At which biaxial strain in the (0001) plane the volume per atom of Hf3Ru3BiAs2 (P3) reaches 17.81 Å³, within 0.03 Å³, is determined below by a series of MACE-MPA-0 calculations in MACE 0.3.16. The available runs are restricted to the settings 0, +1.5, +3 and +4.5 %.

The initial run is made at 0 % and gives 17.59 Å³.

It is known that stretching a crystal usually gives it more volume. With the present value too low, the appropriate next setting is +1.5 %, and it gives 17.76 Å³.

The last step moved in the right direction but not far enough. The next run, at +3 %, goes further and gives 17.89 Å³.

Neither +1.5 % nor +3 %, which are neighbours among the available settings, gives a result within the tolerance, although the target of 17.81 Å³ lies between them. The nearest is +1.5 % with 17.76 Å³. Interpolating linearly, the target would be reached at about +2.1 %.